The task is to find, among 11 crystals of four elements, one with a maximum zone-centre phonon frequency without LO shift of 250.50 cm⁻¹ to within 10.00 cm⁻¹. Candidates are calculated one by one with SevenNet-l3i5 in SevenNet.

The known mean atomic masses of the candidates are as follows.

```
candidate             mean atomic mass (u)
HfNbSi2O8 (P2)                       37.96
RuMo3CN3 (P3m1)                      55.37
KNb2BiO6 (I-42m)                     52.99
Ga2In2SbN3 (P1)                      66.61
Cd8Te3Se3S2 (Pmm2)                   98.94
Cr2WMoN4 (P3m1)                      54.98
CoPtIr2Si4 (Pm)                      93.85
ZnCu2SiS4 (Pmn2_1)                   43.60
Zr2TaNb2N5 (Imm2)                    61.92
Zn4AlInO7 (P6_3/mmc)                 39.64
HfNi3PtSi (P3m1)                     96.29
```

Within crystals of four elements, earlier work shows that a lower maximum zone-centre phonon frequency without LO shift is mostly found together with a higher mean atomic mass, and candidates are chosen accordingly. Starting with Zr2TaNb2N5, one obtains 521.75 cm⁻¹. With the result above the target, HfNi3PtSi follows, having a mean atomic mass of 96.29 u, which is higher. Its result is 392.08 cm⁻¹. The result exceeds the target. The next candidate is therefore Cd8Te3Se3S2, whose mean atomic mass is higher at 98.94 u, and it yields 256.01 cm⁻¹. As the value meets the target of 250.50 cm⁻¹ within the tolerance, the search ends with this crystal.